### Pressure and the minimum direct gap of TaSbO5 (I4mm)

We search for the pressure that brings the minimum direct gap of TaSbO5 (I4mm) to 3.87 eV within 0.01 eV, using HSE06@PBE in GPAW. The structures are relaxed with PBE first and then used as they are. The available runs cover 0, 1.5, 3 and 4.5 GPa and no settings in between.

We start at 0 GPa and obtain 3.77 eV. Because the first run sits at an end of the range and falls short, the search continues on the one remaining side. Setting 1.5 GPa follows and yields 3.82 eV. From the last two runs, a linear estimate gives about 3.0 GPa. The closest setting is 3 GPa, and it gives 3.86 eV. The result lies within the tolerance, which ends the search after three runs.